The question is which of 12 crystals that contain aluminium reaches a formation energy of -0.729 eV/atom, to within 0.100 eV/atom. Each candidate is calculated in turn using PBE in CP2K.

The candidates and their known mean atomic masses are listed in the table.

| candidate | structure | mean atomic mass (u) |
|---|---|---|
| AlGa3InSb5 | Imm2 | 96.0 |
| TiAlWC | P-6m2 | 67.7 |
| LaScAl2O6 | P4/mmm | 33.4 |
| AlWN2 | P3m1 | 59.7 |
| ScAlO3 | R3 | 24.0 |
| AlB2N3 | Imm2 | 15.1 |
| La2YAlO6 | P3m1 | 49.0 |
| AlIn3Bi2As2 | Cm | 117.4 |
| AlInMo6 | Pm-3 | 89.7 |
| TaNbAl2O8 | Immm | 38.0 |
| AlGa3Bi2As2 | P3m1 | 100.5 |
| ScAlGa2N4 | Pm | 33.4 |

The choice was guided by earlier results for crystals that contain aluminium, among which those with a higher mean atomic mass mostly also have a higher formation energy.

For the first candidate, AlB2N3, the result is -1.076 eV/atom. The result is below the target, so we choose a crystal with a higher mean atomic mass, namely ScAlO3 (24.0 u). It gives -3.209 eV/atom. The result for ScAlO3 moved away from the target, against the rule of thumb, so the mean atomic mass is not all that counts. The search continues. Since the value is too low, the next candidate is AlInMo6, with a higher mean atomic mass of 89.7 u. Its result is 0.001 eV/atom. A straight line through the last two results puts the target at a mean atomic mass of about 74.8 u. Of the remaining candidates, TiAlWC comes nearest (67.7 u), and it gives -0.403 eV/atom. A straight line through the last two results suggests a mean atomic mass near 49.9 u. Of those remaining, La2YAlO6 (49.0 u) is closest, and it gives -2.961 eV/atom. The last two results give a linear estimate of about 65.3 u for the mean atomic mass. Among the candidates left, AlWN2 is closest with 59.7 u, and its result is -0.677 eV/atom. This crystal meets the target within the tolerance, which ended the search after six runs.